The task is to find the biaxial strain in the (001) plane at which SiGeO4 (I4_1md) has a band gap of 5.49 eV, within 0.04 eV. Calculations with G0W0@PBE in VASP 6.6.1 provide the answer. Before these calculations, another method, r2SCAN, relaxed the structures. You can run the calculation only at -3, -1.5, 0, +1.5 and +3 %.

A first calculation at -1.5 % gives 5.92 eV. The value is above the target. A single run gives no direction, so you try 0 % next and get 5.69 eV. A straight line through the last two runs reaches the target at about +1.3 %. The nearest available setting is +1.5 %, which gives 5.49 eV. This lies within the tolerance, so the search stops.

For reference, the table below repeats each run from this section in the order in which it was performed.

| strain (%) | band gap (eV) |
|---|---|
| -1.5 | 5.92 |
| 0 | 5.69 |
| 1.5 | 5.49 |